Which strain along [001] under uniaxial stress brings the uniaxial stress of SiGeO4 (Cmmm) to 8.40 GPa? We accept results within 1.00 GPa. Each run is done with Quantum ESPRESSO at the PBE+D3(BJ) level. Runs are only possible at -2, -1, +1 and +2 %.

At -1 %, the first calculation gives -5.03 GPa.

The search stands at a value that is too low. It is known that more stretching needs more tensile stress. Following that, the next setting is +1 %. It gives 4.69 GPa.

A linear estimate from the last two points puts the target near +1.8 %. We run +2 %, the closest setting. It gives 9.06 GPa.

This value is close enough to the target of 8.40 GPa. The search took three runs.